**Pressure needed for a given lattice parameter c in SrHfAl2O6 (R32)**

The lattice parameter c of SrHfAl2O6 (R32) is to be brought to 12.6477 Å, within 0.0060 Å, by varying the pressure. Each run is a PBEsol calculation in Quantum ESPRESSO 7.5. Only the settings 0, 1.5, 3 and 4.5 GPa are available for runs.

Starting at 0 GPa, the result is 12.7304 Å.

3 GPa is chosen next, because the value is too high and pressure usually shortens the lattice parameters. It gives 12.6448 Å.

The target 12.6477 Å is met within the tolerance, and the search ends.

Exactly 12.6477 Å would lie at about 2.90 GPa, by interpolation between runs.